### A target isotopically pure lattice thermal conductivity at 300 K among crystals that contain arsenic

Which of 11 crystals that contain arsenic has an isotopically pure lattice thermal conductivity at 300 K of 21.0 W/(m K), within 0.4 W/(m K)? We calculated the isotopically pure lattice thermal conductivity at 300 K for one candidate at a time with r2SCAN in the unnamed code.

For all candidates the mean atomic mass is already available:

| candidate | structure | mean atomic mass (u) |
|---|---|---|
| AlGa3InAs5 | R3m | 72.56 |
| In4SbAsP2 | I-42m | 89.74 |
| AlGaIn2As4 | P-4m2 | 78.25 |
| Ga5Sb2As3 | Imm2 | 81.69 |
| GaIn2SbAs2 | I-4m2 | 95.16 |
| In5SbAs3P | R3m | 95.16 |
| In7Sb6As | R3m | 114.94 |
| Ga6Sb2AsP3 | P3m1 | 69.14 |
| Al5Sb2As3 | Imm2 | 60.32 |
| Ga3InAs2P2 | P3m1 | 66.97 |
| AlIn2As2P | Cm | 72.91 |

Earlier results for crystals that contain arsenic suggest that the isotopically pure lattice thermal conductivity at 300 K is mostly lower where the mean atomic mass is higher, and the search uses this as a guide. We began with AlIn2As2P, which gives 20.2 W/(m K). The result is below the target, so we moved to Ga6Sb2AsP3, whose mean atomic mass is lower at 69.14 u. It gives 20.8 W/(m K). So this is the one, and the search is complete after two runs.